# Finding the pressure at which MgZnCd2S4 (Pmmm) reaches a target lattice parameter a

Which pressure gives MgZnCd2S4 (Pmmm) a lattice parameter a of 3.65 Å, allowing 0.01 Å? The answer comes from calculations with r2SCAN, run in the unnamed plane-wave code. Runs can only be done at 0, 3, 6 and 9 GPa. Nothing in between is available.

A first run at 3 GPa gives a value of 3.72 Å. So far the result is too high. It is known that pressure usually shortens the lattice parameters. This points to 6 GPa as the next setting, and it gives 3.68 Å. Joining the last two results by a straight line gives about 8.3 GPa for the target. At 9 GPa, the nearest setting, the result is 3.65 Å. This meets the tolerance, which ends the search after three runs.